The task is to find, among 10 crystals of four elements, a crystal whose maximum zone-centre phonon frequency without LO shift is 494.4 cm⁻¹ within 20.0 cm⁻¹. Each candidate is computed in turn with SevenNet-0 in SevenNet.

We start from the mean atomic mass, which is known for all candidates:

| candidate | structure | mean atomic mass (u) |
|---|---|---|
| CaYPS | P4/mmm | 48 |
| Ti2Si3Sn2C3 | R3m | 45 |
| LiMn2InO4 | Pmm2 | 37 |
| GaIn3Sb2As2 | P3m1 | 101 |
| CeWPb2S6 | P4/mmm | 93 |
| ZnAgAsO4 | I-4 | 45 |
| InCuAgRh | Pmmm | 97 |
| ZnCdSnO4 | Imma | 51 |
| Li2Ga2TeO3 | C2 | 41 |
| TiTaPb2O6 | P4/mmm | 74 |

Here we rely on earlier results for crystals of four elements, in which a higher mean atomic mass mostly goes together with a lower maximum zone-centre phonon frequency without LO shift.

We begin with CaYPS and obtain 259.3 cm⁻¹.

Too low, then. Next is LiMn2InO4, whose mean atomic mass of 37 u is lower, and it yields 483.0 cm⁻¹.

Since this crystal meets the target, the search is complete after two runs.